Selection of crystals that contain silicon by Fermi velocity

Calculations with PBE in ABINIT are used to search 13 crystals that contain silicon for a Fermi velocity of 5.828 ×10⁵ m/s, within 0.400 ×10⁵ m/s. One candidate is calculated at a time. For each candidate, the mean nearest-neighbour distance is already known from previous calculations and is listed below.

```
candidate,structure,mean nearest-neighbour distance (Å)
BaSi2,I4/mmm,2.8678
VRuSi,half-Heusler,2.4760
Pt2Si,I4/mmm,2.4897
BaSi2,CdI2 type,2.7390
Fe3Si,Cu3Au type,2.5288
TiNbSi2,P-6m2,2.6792
TiWSi2,P-6m2,2.5937
Si2Sn,I4/mmm,2.6809
MgSiP2,P3m1,2.2894
SiGe2,I4/mmm,2.7245
SiC,rock salt,2.0299
Ti2Si,R-3m,2.4760
CdSiN2,P-6m2,2.1394
```

For crystals that contain silicon, earlier results indicate that the Fermi velocity is mostly higher where the mean nearest-neighbour distance is larger. This trend is used to select the next candidate.

1. The search begins with BaSi2 (I4/mmm). Its Fermi velocity is calculated as 8.510 ×10⁵ m/s.
2. With the result too high, a candidate with a smaller mean nearest-neighbour distance is selected, namely Si2Sn at 2.6809 Å. It yields 11.800 ×10⁵ m/s.
3. The calculation for Si2Sn runs against the rule of thumb, moving the result away from the target. Other influences besides the mean nearest-neighbour distance must be present. The search continues. To lower the result, the next crystal has a smaller mean nearest-neighbour distance: MgSiP2, at 2.2894 Å. Its calculation gives 2.466 ×10⁵ m/s.
4. With the result too low, a candidate with a larger mean nearest-neighbour distance is selected, namely Fe3Si at 2.5288 Å. It yields 2.673 ×10⁵ m/s.
5. To raise the result, the next crystal has a larger mean nearest-neighbour distance: TiNbSi2, at 2.6792 Å. Its calculation gives 5.624 ×10⁵ m/s.

This crystal meets the target of 5.828 ×10⁵ m/s within the tolerance and is the one sought.